For Li2NbBiO6 (R3), the question is at which biaxial strain in the (0001) plane the band gap reaches 1.436 eV, within 0.009 eV. Calculations with PBE in VASP 6.6.1 answer it one run at a time. The calculations can only be carried out at a fixed set of settings, namely 0, +1.2, +2.4 and +3.6 %.

Starting at 0 %, the calculation returns 1.478 eV.

The first run already used a setting at one end of the available range, and its result came out too high. That leaves only settings on one side to try, so the next run uses +1.2 %. It gives 1.438 eV.

With this, the target of 1.436 eV is met within the tolerance, and no further runs are needed.